The mean nearest-neighbour distance of LiO (P6_3/mmc) is to reach 1.7817 Å, within 0.0008 Å, by choice of the shear strain between [0001] and [11-20]. Runs use PBEsol in Quantum ESPRESSO. No settings other than 0, +1.5, +3 and +4.5 % are available for runs.

First run at 0 %: 1.7871 Å.

Run one, at the limit of the range, gave too high a value, which leaves the settings on one side. Of these, +1.5 % is next and yields 1.7818 Å. That is close enough to the target, so the search stops here.